**Selecting from films that contain silicon by ionisation energy**

Here we search 9 films that contain silicon for an ionisation energy of 8.1 eV within 0.1 eV. We run LDA calculations in Quantum ESPRESSO, one candidate after the other. For each candidate, the band gap is known from previous calculations. We list these values first.

| candidate | crystal structure | film | band gap (eV) |
|---|---|---|---|
| SiGe2C(11-20) | R3m | 3.5 Å | 0.654 |
| HfSiO4(110) | I4_1/amd | 4.6 Å | 4.014 |
| MgSiO3(10-11) | R-3 | 3.9 Å | 2.904 |
| SiGeO4(001) | P-42_1m | 11.1 Å | 1.099 |
| Si3Ge(11-20) | P3m1 | 9.6 Å, H-capped | 1.185 |
| Si4SO7(110) | – | 12 Å, S at the surface | 2.963 |
| Si2Ge3Sn(010) | Imm2 | 12.0 Å, H-capped | 0.513 |
| TiSiO4(010) | Cmmm | 12.5 Å | 1.040 |
| SiC(10-10) | wurtzite | 8.0 Å, H-capped | 2.819 |

Earlier results for films that contain silicon show that those with a larger band gap mostly have a higher ionisation energy. We use this to guide the choice.

We start with Si3Ge(11-20). Its ionisation energy is 4.8 eV.

To bring the result up, we pick a crystal with a larger band gap, namely HfSiO4(110) at 4.014 eV. The calculation gives 8.1 eV.

This crystal is the one we were looking for, since its result lies within the tolerance of the target.